## Finding the biaxial strain in the (001) plane at which Sc3AlIn2N6 (C2/m) reaches a target density

At what biaxial strain in the (001) plane does Sc3AlIn2N6 (C2/m) reach a density of 5.974 g/cm³, within 0.009 g/cm³? Calculations with MACE-MPA-0+D3(BJ) in MACE 0.3.16 can answer that, as follows. Runs can be set up at -2.4, -1.6, -0.8 and 0 %, but not at any setting other than these.

At 0 % the result is 5.855 g/cm³. The value so far is too low. Since stretching a crystal usually lowers its density, the next setting to try is -0.8 %, which gives 5.916 g/cm³. A linear estimate based on the last two runs suggests -1.56 %. The closest setting is -1.6 %, and the calculation there gives 5.976 g/cm³. That is within tolerance of the target, so the search stops here.

The full list of runs, in the order they were carried out, is below.

<table>
<tr><th>strain (%)</th><th>density (g/cm³)</th></tr>
<tr><td>0</td><td>5.855</td></tr>
<tr><td>-0.8</td><td>5.916</td></tr>
<tr><td>-1.6</td><td>5.976</td></tr>
</table>